Adjusting biaxial strain in the (0001) plane to reach a specified volume per atom in Ge (P6_3/mmc)

For Ge (P6_3/mmc), the biaxial strain in the (0001) plane is varied until the volume per atom comes to 21.80 Å³, within 0.09 Å³. The calculations use Tersoff in LAMMPS. No settings other than -2.4, -1.2, 0, +1.2 and +2.4 % can be run.

At 0 %, the result is 22.63 Å³.

The search moves to -1.2 %, because the value is too high and stretching a crystal usually gives it more volume. At -1.2 % the result is 22.19 Å³.

A linear estimate from the last two runs puts the target near -2.3 %. The next run is at -2.4 %, the closest setting available, and gives 21.77 Å³.

This is within the tolerance, and the search ends after three runs.